VWN2 (Imm2): the strain along [100] under uniaxial stress that gives a volume per atom of 9.31 Å³ within 0.01 Å³ is sought. Each run uses r2SCAN in VASP. The available settings are -3, -2, -1 and 0 %, and no others can be run.

At 0 % the result is 9.42 Å³.

As stretching a crystal usually gives it more volume, a value that is too high calls for a step toward -2 %. That run gives 9.31 Å³. The target is met within tolerance after two runs. No further runs.